**Which of the crystals that contain rhodium has the required maximum zone-centre phonon frequency without LO shift**

We look among 12 crystals that contain rhodium for one with a maximum zone-centre phonon frequency without LO shift of 165.26 cm⁻¹, to within 8.00 cm⁻¹. Each candidate is calculated separately with PET-OMat-S in UPET 0.3.1.

The table below lists the mean nearest-neighbour distance of each candidate, taken from earlier calculations.

```
candidate            mean nearest-neighbour distance (Å)
Rh2Ru5 (C2/m)                                      2.674
RhTe2 (CdI2 type)                                  2.666
TiAlCoRh (P4mm)                                    2.568
In2CuRh (P4/mmm)                                   2.811
Cu2RhIr (P3m1)                                     2.605
Al2Cu5Rh (R-3m)                                    2.490
CdRhGe3 (I4mm)                                     2.626
Al8Co3Cu3Rh2 (Pmm2)                                2.517
Ni3Rh5 (Cmm2)                                      2.583
FeRhBiAs (P3m1)                                    2.572
RhBi (NiAs type)                                   2.801
Cu4Ag3Rh (Pmm2)                                    2.643
```

We rely on a trend seen earlier for crystals that contain rhodium: where the mean nearest-neighbour distance is larger, the maximum zone-centre phonon frequency without LO shift is mostly lower. This helps decide which candidate comes next.

First up is Ni3Rh5, with a calculated maximum zone-centre phonon frequency without LO shift of 254.33 cm⁻¹.

To bring the value down toward the target, we try a larger mean nearest-neighbour distance. Rh2Ru5, at 2.674 Å, gives 209.28 cm⁻¹.

According to a straight line through the two most recent results, the target corresponds to a mean nearest-neighbour distance of about 2.763 Å. The candidate closest to this value is RhBi, with 2.801 Å, and it produces 179.33 cm⁻¹.

That is above the target, so the next candidate should have a larger mean nearest-neighbour distance: In2CuRh, whose mean nearest-neighbour distance is 2.811 Å. It gives 159.81 cm⁻¹.

This is close enough to the target, and the search among the candidates ends here after four runs.